TaP (WC type), density of states near the Fermi level. Want 0.466 states/eV per atom, within 0.009 states/eV per atom. Will scan thickness of a film with (11-20) faces. PBE calculations in CP2K. Structures were relaxed beforehand with a different method, PBEsol. The available settings are 6.6, 9.9, 13.1 and 16.4 Å. Nothing in between can be run.

Initial setting 13.1 Å. Got 0.408 states/eV per atom. Value too low so far. Direction unknown, so tried 9.9 Å. Got 0.463 states/eV per atom. Close enough to 0.466 states/eV per atom. Search done after two runs.